Among 13 crystals of space group Cmcm, we look for a minimum direct gap of 3.010 eV, allowing 0.200 eV. Candidates are calculated one after another with PBE0@PBE in GPAW 26.7.0. We used structures previously relaxed at the PBEsol level.

For all candidates, the mean atomic mass is known in advance:

```
candidate  mean atomic mass (u)
Li4SiO4                   13.32
MgSO4                     20.06
MgGeO3                    28.99
NaClO4                    20.41
SrZrO3                    45.37
CsAgCl2                   77.92
CsKCl2                    60.73
Ag2AuI3                  132.24
Zr3N2O3                   43.71
NaMgF3                    20.86
Li4PbO4                   33.22
SrBiIO2                   91.10
CsLiO                     51.95
```

Among crystals of space group Cmcm, a higher mean atomic mass has mostly gone with a smaller minimum direct gap in earlier results. We use this to pick candidates.

We start with Zr3N2O3, which gives 5.218 eV.

The result is above the target. Next is CsAgCl2, with a higher mean atomic mass of 77.92 u, giving 5.055 eV.

To bring the value down, the search moves to a higher mean atomic mass and takes SrBiIO2 (91.10 u), which gives 4.995 eV.

The value is above the target. The next candidate should have a higher mean atomic mass. Ag2AuI3 has 132.24 u, and it gives 1.948 eV.

No crystal matching the target of 3.010 eV was found. Following the search rule, the results point to a mean atomic mass between 91.10 u and 132.24 u, yet no untried candidate lies in that interval. The closest result was for Ag2AuI3, at 1.948 eV.